The in-plane stress of Hf3NbN4 (C2/m) as a function of biaxial strain in the (010) plane

The question here is which biaxial strain in the (010) plane gives Hf3NbN4 (C2/m) an in-plane stress of 5.749 GPa, within 1.000 GPa, and we settled it with PET-OMat-S calculations in UPET 0.3.1. The available runs are restricted to -2.4, -1.2, +1.2 and +2.4 %, and intermediate settings were not computed.

The search began at -1.2 %, where the value is -5.870 GPa.

Given that more stretching needs more tensile stress, a value that is too low points toward +1.2 %, and the run there gave 5.391 GPa. The target is reached at +1.2 %, with a value of 5.391 GPa, after two runs.